Finding the pressure that gives MnS (wurtzite) the right lattice parameter a

At what pressure does MnS (wurtzite) arrive at a lattice parameter a of 3.931 Å, give or take 0.007 Å? The search below answers this with PBEsol calculations in GPAW. Because runs can only be performed at 0, 1.5, 3 and 4.5 GPa, the question comes down to choosing among these settings.

At 1.5 GPa, the opening run comes out at 3.891 Å. It is known that pressure usually shortens the lattice parameters. Since the value found so far is too low, the search shifts accordingly to 0 GPa, where the result is 3.932 Å. At 0 GPa, with 3.932 Å, the target is reached after two runs.